## Matching a target volume per atom within crystals of space group P-6m2

Goal: among 13 crystals of space group P-6m2, one with a volume per atom of 20.64 Å³, within 0.90 Å³. Candidates run one by one with PBE in VASP 6.6.1.

Each candidate with its known mean atomic mass:

```
candidate  mean atomic mass (u)
Bi4Te3                      174
HfHgF                       133
Zn3BH3                       30
LuSeBr                      111
AgSn2SeI3                   115
Ga7As                        70
Hf3TiN4                      80
PdPtSe2                     115
Mg8H                         22
Cd2SO                        68
Mg2O5                        18
Zr2Si3                       53
CaAl4O                       27
```

For crystals of space group P-6m2, earlier results link a higher mean atomic mass mostly to a larger volume per atom, which guides the next choice.

1. Zr2Si3 first: 18.38 Å³.
2. That is too low, so the next candidate has a higher mean atomic mass: Cd2SO, with 68 u. It gives 17.48 Å³.
3. Cd2SO moved away from the target, against the rule of thumb, so mean atomic mass is not all that counts. The search continues. Since the value falls short of the target, the next candidate should have a higher mean atomic mass. The calculation for Hf3TiN4, whose mean atomic mass is 80 u, gives 11.20 Å³.
4. Contrary to the guide, Hf3TiN4 is further off. Mean atomic mass alone does not set the result. Continuing. As the result is too low, HfHgF was taken next because of its higher mean atomic mass, 133 u, and it gives 20.30 Å³.

This is the crystal sought, found after four runs.